For SiO2 (P6_222), the question was at which biaxial strain in the (11-20) plane its density would equal 2.474 g/cm³, to within 0.005 g/cm³. Runs with BKS in LAMMPS were made to answer it. The calculations were restricted to the settings -3, -1.5, 0 and +1.5 %, and no other values were accessible.

The first run, at 0 %, gave 2.408 g/cm³. The result up to this point had been too low. As stretching a crystal usually lowers its density, -3 % lay on the side that should correct this, and it gave 2.472 g/cm³. This was within the tolerance, and the search ended there.